The question here is which thickness of a film with (110) faces brings the ionisation energy of ZnSnAs2 (I-42d) to 5.344 eV, with a tolerance of 0.010 eV. The runs were done with r2SCAN in VASP. Runs are possible only at the following settings: 4.1, 6.2, 8.3 and 10.3 Å.

We start at 8.3 Å and obtain 5.103 eV. The value is below the target. Since one run gives no direction, we try 10.3 Å next, which gives 5.091 eV. This step went in the wrong direction, so the next run is at 6.2 Å, on the other side. The result is 5.125 eV. The last step went the right way but not far enough, so we go further, to 4.1 Å. It gives 5.343 eV. This is within the tolerance, so the search ends here.